### Searching crystals of space group R32 for a target minimum direct gap

Which of these 11 crystals of space group R32 has a minimum direct gap of 6.398 eV, within 0.200 eV? We calculate the minimum direct gap one candidate at a time with PBE0@PBE in GPAW. Before these calculations, we relaxed all structures with PBEsol.

For guidance we have the mean atomic mass of all candidates, as follows:

\begin{tabular}{lr}
\hline
candidate & mean atomic mass (u) \\
\hline
BaZrGa2O6 & 46.40 \\
CaZrGa2O6 & 36.67 \\
KLiBi2O6 & 56.00 \\
KBe2BO3F2 & 17.10 \\
SrZrGa2O6 & 41.43 \\
LaYAl2O6 & 37.78 \\
Zr2CdHgS6 & 68.78 \\
CsLiNb2O6 & 42.17 \\
SnPbBi2O6 & 83.99 \\
ZrGa2PbO6 & 53.39 \\
CdSnO3 & 55.82 \\
\hline
\end{tabular}

For crystals of space group R32, past results suggest that a smaller minimum direct gap usually comes with a higher mean atomic mass. We pick candidates with that in mind.

1. The first candidate is ZrGa2PbO6, and it gives 4.872 eV.
2. The value is too low, so we went for SrZrGa2O6, which has a lower mean atomic mass of 41.43 u. It gives 5.849 eV.
3. A linear estimate from the last two results points to a mean atomic mass near 34.71 u. The nearest remaining candidate is CaZrGa2O6 (36.67 u), which gives 6.105 eV.
4. That is too low, so we moved to a crystal with a lower mean atomic mass: KBe2BO3F2, at 17.10 u. It gives 8.837 eV.

We are stopping the search at this point. Based on what we have computed and on the rule we followed, the wanted mean atomic mass lies somewhere between 17.10 u and 36.67 u. None of the candidates still untried sits in that interval. For the record, CaZrGa2O6's value of 6.105 eV was the closest we got.